## Density as a selection criterion for crystals of four elements

The 12 crystals of four elements considered here are calculated one at a time with MACE-MPA-0 in MACE, until one gives a density of 10.169 g/cm³ within 0.200 g/cm³.

For all candidates the mean atomic mass is available in advance:

| candidate | mean atomic mass (u) |
|---|---|
| CeIn3Hg2Rh (P-4m2) | 141 |
| LiHf2AlO6 (Pmm2) | 49 |
| FeCo2Ni2Ru (Pm) | 65 |
| Ga4InSbAs4 (R3m) | 82 |
| Li2Ga2CdSn (R3m) | 64 |
| MgCd2HgS4 (P1) | 72 |
| SiGeSn2O8 (I-4) | 39 |
| NaSr2ClO6 (Fm-3m) | 33 |
| In5Sb3AsP (R3m) | 105 |
| AlGaPN (Pmm2) | 35 |
| MnCoNi3Pt3 (P4mm) | 109 |
| TaGaNi3Cu3 (Pmmm) | 77 |

Earlier results for crystals of four elements show that those with a higher mean atomic mass mostly have a higher density. This guides the choice of candidate.

1. The first candidate is SiGeSn2O8, with a density of 6.196 g/cm³.
2. The value lies below the target, so TaGaNi3Cu3, whose mean atomic mass of 77 u is higher, is calculated next, giving 10.240 g/cm³.

With the target of 10.169 g/cm³ met within the tolerance, the search ends here, after two runs, with this crystal.